Among 10 films that contain zinc, which one reaches an ionisation energy of 6.39 eV within 0.06 eV? HSE06 calculations in VASP test one candidate at a time. The crystal structures were relaxed with PBE beforehand.

Each candidate's band gap, as found in earlier calculations, appears in the table below.

```
candidate	crystal structure	film	band gap (eV)
Zn5TeSe2S2(100)	I-4m2	8.1 Å	2.454
Zn2Si2BiAsP2(11-20)	–	8 Å, Bi at the surface	0.196
Mg2ZnO3(001)	–	9 Å, Mg at the surface	2.751
ZnGeN2(11-20)	R3m	6.4 Å	1.688
ZnGeP2(110)	I-42d	5.8 Å	0.918
ZnS(11-20)	R3m	3.8 Å	4.167
Zn2SeS(11-20)	P3m1	3.9 Å	3.967
Zn2Hg2TeSe2S(11-20)	R3m	10.7 Å	1.589
ZnCdTe2(11-20)	P3m1	4.5 Å	3.195
Mg2ZnCdO4(010)	Cm	5.1 Å	3.191
```

Among films that contain zinc, a larger band gap has mostly gone with a higher ionisation energy in earlier results, and the search uses this as a guide.

The search starts with ZnGeP2(110), which gives 5.87 eV.

This is too low, so the next candidate has a larger band gap: ZnGeN2(11-20), at 1.688 eV. It gives 6.36 eV.

Its result meets the target of 6.39 eV within the tolerance, and the search among the crystals ends.